### Setting the density of Li3TlTe3 (Pm-3m) by means of the share of Li replaced by Na

The question here is at which share of Li replaced by Na the density of Li3TlTe3 (Pm-3m) reaches 4.53 g/cm³, within 0.01 g/cm³. I answered it with PBEsol calculations in SIESTA. I could run the calculations only at the following settings: 0, 33.3, 66.7 and 100 %.

I began at 66.7 %, which gave 4.61 g/cm³. Too high a value and no indication of direction led to a second run, at 33.3 %, which yielded 4.68 g/cm³.

That step took the value away from the target. The next run was at 100 %, on the opposite side, and gave 4.53 g/cm³. With this value inside the tolerance, I ended the search, having made three runs.

The table below collects each of these runs in chronological order.

| share replaced (%) | density (g/cm³) |
|---|---|
| 66.7 | 4.61 |
| 33.3 | 4.68 |
| 100 | 4.53 |